We look for the pressure at which GaBN2 (Pmm2) has a minimum direct gap of 4.63 eV (to within 0.01 eV), using PBE0@PBE in GPAW 26.7.0. Structural relaxation was done separately, with r2SCAN+rVV10. Runs can be performed at 0, 1.5, 3 and 4.5 GPa, but not at any intermediate setting.

Our first run is at 1.5 GPa and gives 4.52 eV.

The value is below the target. A second run at 0 GPa is needed to find the direction, and gives 4.45 eV.

A straight line through the last two runs reaches the target at about 3.9 GPa. The nearest available setting, 4.5 GPa, gives 4.63 eV.

This is within the tolerance, so the search ends here after three runs.